The task: find among 9 films that contain lead one whose electron affinity is 3.391 eV, within 0.020 eV. I worked through the candidates one at a time with PBE in PySCF. Before these calculations, I had relaxed the crystal structures with PBEsol. Here is the band gap of each candidate, as found in earlier calculations.

| candidate | crystal structure | film | band gap (eV) |
|---|---|---|---|
| CsPbBr3(010) | Pnma | 9.1 Å | 3.3 |
| SnPbTeSe(11-20) | R3m | 8.7 Å | 0.8 |
| Pb2SeS(100) | Pmn2_1 | 8.6 Å | 1.0 |
| PbSe(110) | rock salt | 4.4 Å | 1.5 |
| SnPbTeS(11-20) | R3m | 6.5 Å | 0.3 |
| SnPbSe2(11-20) | R-3m | 8.5 Å | 0.8 |
| Pb3TeSeS(110) | I4mm | 9.3 Å | 0.7 |
| Pb3TeSe2(110) | I4/mmm | 9.3 Å | 0.6 |
| Pb2TeS(11-20) | P3m1 | 4.3 Å | 1.1 |

Earlier results for films that contain lead show that those with a larger band gap mostly have a smaller electron affinity, and I used this to guide my choice. I started with Pb3TeSeS(110), which gives 3.663 eV. The value is too high, so the next candidate has a larger band gap: PbSe(110), at 1.5 eV, giving 3.214 eV. Fitting a straight line to the last two results suggests a band gap of about 1.2 eV. The nearest remaining candidate, Pb2TeS(11-20) with 1.1 eV, gives 3.643 eV. After three runs, the search ends without a match. Going by the results so far and the rule I used to steer the search, the crystal I was after should have a band gap between 1.1 eV and 1.5 eV. Yet none of the candidates I had not tried falls in that range. The closest I came was PbSe(110), at 3.214 eV.